# Maximum zone-centre phonon frequency without LO shift across crystals that contain magnesium: search for a target value

Among 13 crystals that contain magnesium, we look for one whose maximum zone-centre phonon frequency without LO shift equals 584 cm⁻¹, within 20 cm⁻¹, calculating one candidate after another with SevenNet-l3i5 in SevenNet.

For each candidate, earlier calculations supply the volume per atom, shown in the table that follows.

| candidate | structure | volume per atom (Å³) |
|---|---|---|
| MgGa2Se2S2 | C2 | 24.6 |
| RbMg2BO3F2 | R32 | 18.1 |
| MgHfInC | P-6m2 | 18.2 |
| MgMn2B2 | Cmmm | 10.0 |
| Mg4MnS5 | P3m1 | 22.8 |
| MgCd2Cu2HgO6 | Cm | 14.5 |
| MgCd3Sn2O6 | P3m1 | 17.1 |
| MgBeGe2As4 | I-4 | 22.9 |
| SrMg | CsCl type | 36.8 |
| Ba3MgP2O | P4/mmm | 32.7 |
| MgScInC | P-6m2 | 18.9 |
| MgZnPd | Imma | 16.7 |
| Mg4Cd3O7 | R-3m | 11.3 |

Earlier results for crystals that contain magnesium show that those with a larger volume per atom mostly have a lower maximum zone-centre phonon frequency without LO shift. This guides the choice of the next candidate.

The first candidate is MgGa2Se2S2, with a maximum zone-centre phonon frequency without LO shift of 333 cm⁻¹. The result lies below the target. We move to a smaller volume per atom and take MgCd3Sn2O6 (17.1 Å³), which yields 443 cm⁻¹. Too low, so we turn to MgCd2Cu2HgO6, whose volume per atom of 14.5 Å³ is smaller. It gives 484 cm⁻¹. To bring the result up toward the target, we choose a smaller volume per atom: Mg4Cd3O7 with 11.3 Å³, giving 577 cm⁻¹. This crystal matches the target of 584 cm⁻¹, so no further candidate is needed.